Finding the strain along [110] under uniaxial stress that gives ZnCd3Te4 (P-43m) its target band gap

We want the strain along [110] under uniaxial stress at which the band gap of ZnCd3Te4 (P-43m) comes to 0.674 eV, give or take 0.007 eV. Calculations with LDA in VASP should tell us. We can run the calculations at -3.6, -2.4, -1.2 and 0 % and at no other settings.

At 0 %, the first result is 0.758 eV. Too high at the very first setting, which was already at the edge of the range. So the search can only continue on one side, and −1.2 % is the next stop. It returns 0.719 eV. A linear estimate from the last two points puts the target near −2.6 %, so we run the closest setting, −2.4 %, and get 0.673 eV. The search ends here, since this is within the tolerance. Total: three runs.